## Adjusting the volume per atom of Ti2NbVN4 (C2/m) by varying the biaxial strain in the (001) plane

We look for the biaxial strain in the (001) plane that brings the volume per atom of Ti2NbVN4 (C2/m) to 9.849 Å³ within 0.030 Å³, calculating with PET-MAD-S 1.6 in UPET 0.3.1. Within this protocol, a run can be made at each of 0, +1.2, +2.4 and +3.6 %, and at no setting outside this list.

A first calculation at 0 % returns 9.614 Å³. The present result is too low, and stretching a crystal usually gives it more volume. This points to +1.2 % as the next setting. There the value comes out at 9.764 Å³.

From the last two results a linear estimate of +1.9 % follows. The nearest available setting to this is +2.4 %, which gives 9.919 Å³. The search ends without a match. Between +1.2 % and +2.4 % there is no further setting, and the target of 9.849 Å³ lies between their results. Neither is close enough. The nearer result belongs to +2.4 %, namely 9.919 Å³. Interpolating linearly, the target would be reached at about +1.9 %.